Among 11 crystals that contain yttrium, we look for one with a mean nearest-neighbour distance of 2.84 Å within 0.03 Å, calculating candidates one at a time with SCAN in VASP 6.6.1. For all candidates, the mean atomic mass is known beforehand and listed below.

```
candidate             mean atomic mass (u)
LaLuY2O6 (Pm)                         58.8
YAl3InN5 (Imm2)                       35.5
Y2MgAu2Sn (P3m1)                     119.1
LaYMgO4 (I4mm)                        45.2
YPdBi (half-Heusler)                 134.8
LaYS2 (P4/mmm)                        73.0
YAlO3 (P3m1)                          32.8
YSe (rock salt)                       83.9
La2YTaO7 (Cmmm)                       60.0
YPtGe (half-Heusler)                 118.9
LuYO3 (P3m1)                          62.4
```

Earlier results for crystals that contain yttrium show that those with a higher mean atomic mass mostly have a larger mean nearest-neighbour distance, which guides the choice.

YSe comes first and gives 2.88 Å. Since the result is too high, we turn to a lower mean atomic mass and take LaYS2 (73.0 u). It gives 2.85 Å. This crystal matches the target of 2.84 Å within tolerance and is the one sought, found after two runs.